Which of these 9 crystals of three elements reaches a density of 5.1 g/cm³? A miss of up to 0.2 g/cm³ is allowed. We compute the density of one candidate after another, using PET-OMat-S in UPET 0.3.1.

The mean atomic mass of each candidate is known in advance. Here it is.

```
candidate	mean atomic mass (u)
MgZrO3 (R3c)	33
TaCu6W (P4/mmm)	93
Al3AuRu2 (P4/mmm)	80
AlGa3Sb4 (P3m1)	90
Ga5As4N (R3m)	66
LiAuBr2 (R-3m)	91
AgInTe2 (P-4m2)	119
Al3As2P (C222)	44
Sr2MnS4 (I4/mmm)	51
```

Among crystals of three elements, a higher mean atomic mass mostly goes with a higher density. We use this to choose the next candidate.

The first candidate is Al3As2P. Its density comes out at 3.2 g/cm³.

This is below the target. Next comes Ga5As4N, whose mean atomic mass is higher: 66 u. It gives 5.2 g/cm³.

This crystal meets the target of 5.1 g/cm³. The search is complete.